This section searches 12 films with (100) faces for one whose work function equals 8.9 eV, allowing a deviation of 0.1 eV. Each candidate is calculated separately in the unnamed plane-wave code with LDA. Values of the mean nearest-neighbour distance, obtained in earlier calculations, are available for all candidates and are given below.

```json
[
  {"candidate": "Li2FeNiO4(100)", "crystal structure": "I-4m2", "film": "3.9 Å", "mean nearest-neighbour distance (Å)": 1.859},
  {"candidate": "CuRhF8(100)", "crystal structure": "Imm2", "film": "6.2 Å", "mean nearest-neighbour distance (Å)": 1.788},
  {"candidate": "TaNbN2(100)", "crystal structure": "Imm2", "film": "8.7 Å", "mean nearest-neighbour distance (Å)": 2.126},
  {"candidate": "AlNi3Ge2(100)", "crystal structure": "–", "film": "8 Å, Al at the surface", "mean nearest-neighbour distance (Å)": 2.311},
  {"candidate": "TaRe(100)", "crystal structure": "Cmmm", "film": "9.4 Å", "mean nearest-neighbour distance (Å)": 2.606},
  {"candidate": "ThPd2Si2(100)", "crystal structure": "I4/mmm", "film": "10.4 Å", "mean nearest-neighbour distance (Å)": 2.525},
  {"candidate": "Ni4PtSi2Ge(100)", "crystal structure": "–", "film": "9 Å, Pt at the surface", "mean nearest-neighbour distance (Å)": 2.284},
  {"candidate": "Ni2SiGe(100)", "crystal structure": "P2_1", "film": "9.1 Å", "mean nearest-neighbour distance (Å)": 2.305},
  {"candidate": "Cu3Pt(100)", "crystal structure": "P2/m", "film": "12.6 Å", "mean nearest-neighbour distance (Å)": 2.453},
  {"candidate": "Si2Pb3C(100)", "crystal structure": "I-4m2", "film": "6.2 Å", "mean nearest-neighbour distance (Å)": 2.398},
  {"candidate": "HfAl3(100)", "crystal structure": "I4/mmm", "film": "3.9 Å", "mean nearest-neighbour distance (Å)": 2.675},
  {"candidate": "Al3GaIn2As6(100)", "crystal structure": "C2/m", "film": "13.6 Å", "mean nearest-neighbour distance (Å)": 2.572}
]
```

In selecting candidates, use is made of the observation, based on earlier results for films with (100) faces, that a larger mean nearest-neighbour distance is mostly associated with a smaller work function.

For ThPd2Si2(100), the first crystal considered, the work function comes out as 4.3 eV.

Since the result falls short of the target, the next candidate is chosen with a smaller mean nearest-neighbour distance. This is CuRhF8(100), with a mean nearest-neighbour distance of 1.788 Å, and its calculation yields 8.9 eV.

As this value is within the tolerance of the target, the search is concluded, and this crystal is the one sought.